**Which of the crystals of space group P-3m1 has the wanted mean nearest-neighbour distance**

Which of 10 crystals of space group P-3m1 has a mean nearest-neighbour distance of 2.71 Å, within 0.03 Å? To find out, the mean nearest-neighbour distance is calculated with MACE-MPA-0 in MACE 0.3.16 for one candidate at a time. The table below gives the mean atomic mass of each candidate, which is known beforehand.

| candidate | mean atomic mass (u) |
|---|---|
| Si3Sn | 50.7 |
| K3I2Cl | 67.8 |
| Fe3Co2Ni | 57.3 |
| YbYAl2O6 | 41.2 |
| Ba3ZrTi2O9 | 49.5 |
| Cu2Pt3 | 142.5 |
| VMoAs2 | 74.2 |
| Rb2MnAuCl6 | 63.6 |
| TiZnAg2O4 | 49.1 |
| Cs2SiPbO4 | 70.6 |

Among crystals of space group P-3m1, a higher mean atomic mass mostly goes with a larger mean nearest-neighbour distance, as earlier results show. This tells us which candidates to try first. Our first calculation is for K3I2Cl, and the result is 3.41 Å. To bring the value down, the next candidate is YbYAl2O6, with a lower mean atomic mass, namely 41.2 u. Its result is 1.94 Å. Drawing a straight line through the last two results, we expect the target near a mean atomic mass of 55.1 u. The closest remaining candidate is Fe3Co2Ni (57.3 u), which yields 2.47 Å. The linear estimate from the last two results is a mean atomic mass of about 64.6 u. Among the remaining crystals, Rb2MnAuCl6, with 63.6 u, is nearest, and its value is 2.75 Å. At this point the search has come up empty. Read through the rule that steered the search, the results so far suggest that the crystal we want should have a mean atomic mass between 57.3 u and 63.6 u. None of the candidates we have not yet tried has a value in that window. Of all the crystals computed, Rb2MnAuCl6 came closest, at 2.75 Å.